We searched 12 crystals that contain sulfur for a band gap of 0.466 eV within 0.090 eV, running PBEsol in FLEUR MaX-R8.1 on one candidate at a time. The structures had been relaxed beforehand with PBE.

The table gives the mean atomic mass of each candidate, known in advance.

| candidate | structure | mean atomic mass (u) |
|---|---|---|
| NdS | rock salt | 88.2 |
| Na2Bi2TeS3 | Cm | 86.0 |
| Nb2SeS | P-6m2 | 74.2 |
| CaZrS3 | R32 | 45.5 |
| Co2SO | R-3m | 41.5 |
| MgZn3Se2S2 | P3m1 | 55.3 |
| GaCd2CuS4 | I-42m | 60.8 |
| Hf2Si2SeS | P4mm | 87.4 |
| CdHg3Te3S | Pmm2 | 141.1 |
| Na2ZnS2 | Ibam | 35.1 |
| Be4SeS3 | P-43m | 26.4 |
| LaCuSO | P4/nmm | 62.6 |

Earlier results for crystals that contain sulfur showed that those with a higher mean atomic mass mostly had a smaller band gap, and this guided the choice.

1. We started with Hf2Si2SeS, which gave 0.000 eV.
2. Too low: the next choice was Nb2SeS, whose mean atomic mass was lower at 74.2 u. The result was 0.000 eV.
3. Since the result was too low, we chose GaCd2CuS4, with a lower mean atomic mass of 60.8 u. It gave 0.432 eV.

That matched the target of 0.466 eV, so the search stopped after three runs.